The task is to find, among 8 films that contain zinc, one whose ionisation energy is 5.789 eV within 0.050 eV. The ionisation energy comes from PBEsol calculations in Quantum ESPRESSO, run for one candidate at a time. The table lists the band gap for each candidate, as obtained in earlier calculations.

| candidate | crystal structure | film | band gap (eV) |
|---|---|---|---|
| MgZnO2(010) | Pmc2_1 | 11.2 Å | 1.744 |
| MgZn2O3(11-20) | P3m1 | 8.1 Å | 1.700 |
| Mg2Zn3S5(11-20) | R3m | 5.8 Å | 2.767 |
| ZnO(001) | rock salt | 17.1 Å | 0.815 |
| Mg3Zn2HgO6(100) | C2 | 4.9 Å | 1.444 |
| ZnCdSe2(11-20) | P3m1 | 8.3 Å | 1.746 |
| ZnCl2(100) | Pna2_1 | 6.4 Å | 4.359 |
| ZnBe3Se2S2(11-20) | R3m | 3.6 Å | 3.622 |

The choice follows a trend seen in earlier results for films that contain zinc: those with a larger band gap mostly have a higher ionisation energy as well. For MgZnO2(010), the first candidate, the result is 5.195 eV. Too low. The next candidate is Mg2Zn3S5(11-20), whose band gap is larger at 2.767 eV, and it gives 6.074 eV. Too high. The next candidate is ZnCdSe2(11-20), whose band gap is smaller at 1.746 eV, and it gives 5.831 eV. This is close enough to 5.789 eV, and the search ends here after three runs.